At which biaxial strain in the (0001) plane does the band gap of AlGa3O6 (R3) reach 4.325 eV, within 0.060 eV? Calculations with HSE06@PBE in GPAW answer this. Prior to these calculations, PBE was used to relax the structures. At settings other than -3, -1.5, 0, +1.5 and +3 %, no runs can be done.

First run: -3 %, giving 5.121 eV. Too high: that was the outcome of the first run, made at the end of the available range. With the search now confined to one side, 0 % is tried next and gives 4.657 eV. By a linear estimate, the target lies at about +2.1 %. Running at the nearest setting, +1.5 %, yields 4.359 eV. This falls within the tolerance, so the search for 4.325 eV ends with three runs.